We look for the biaxial strain in the (001) plane that brings the volume per atom of La2Lu2N3F3 (Pm) to 15.98 Å³, with a tolerance of 0.03 Å³. The calculations use MACE-MPA-0 as implemented in MACE. We can run calculations at -2, -1, 0, +1 and +2 %, and at no other settings.

The first run, at +1 %, gives 16.26 Å³. So far the value is too high. Since stretching a crystal usually gives it more volume, the next run moves to the side that this points to, with 0 %, and gives 16.11 Å³.

A linear estimate through the two most recent results points to about -0.9 %. At -1 %, the nearest setting available, we get 15.97 Å³. This meets the tolerance, and the search ends here, having taken three runs in total.